For SiGe2SnO8 (Imm2), which pressure gives a lattice parameter a of 6.20 Å, within 0.01 Å? We answer this with calculations in MACE, using MACE-MPA-0. Only the settings 0, 4, 8 and 12 GPa are available for calculation.

The first run, at 8 GPa, gives 6.24 Å.

So far the result is too high. Given that pressure usually shortens the lattice parameters, the setting on the side indicated is 12 GPa, and it yields 6.20 Å.

Since this is close enough to 6.20 Å, the search ends at this point.